Searching among crystals that contain potassium for a target band gap

The task is to find, among 14 crystals that contain potassium, a crystal with a band gap of 5.66 eV, within 0.20 eV. Candidates are calculated one after another with r2SCAN in VASP 6.6.1.

Earlier calculations give the volume per atom for each candidate, as shown below.

```
candidate	structure	volume per atom (Å³)
K3SBr	Pm-3m	42.24
KCl	NiAs type	31.14
K3Br	Cu3Au type	51.09
KCl	I4/mmm	31.44
KBaI3	cubic perovskite	60.67
KB3H8	Cmcm	9.69
KCl	P6_3/mmc	38.57
KZnI3	cubic perovskite	37.02
KBr	NiAs type	36.19
KBr	rock salt	36.08
KMgI3	cubic perovskite	39.30
K2Br3	P-3m1	35.81
KF	NiAs type	18.79
KSrCl3	cubic perovskite	35.81
```

The choice is guided by earlier results for crystals that contain potassium, which show that those with a larger volume per atom mostly have a smaller band gap.

The first candidate is KBaI3, and its band gap comes out as 3.76 eV.

Since the value lies below the target, K3Br follows, with its smaller volume per atom of 51.09 Å³. It yields 0.00 eV.

Against expectation, the result for K3Br is further from the target than before. Other factors besides the volume per atom must play a role. We continue. Since the value lies below the target, KF follows, with its smaller volume per atom of 18.79 Å³. It yields 6.87 eV.

Since the value lies above the target, KCl (NiAs type) follows, with its larger volume per atom of 31.14 Å³. It yields 5.77 eV.

This crystal is therefore the one that was sought, and the search ends here.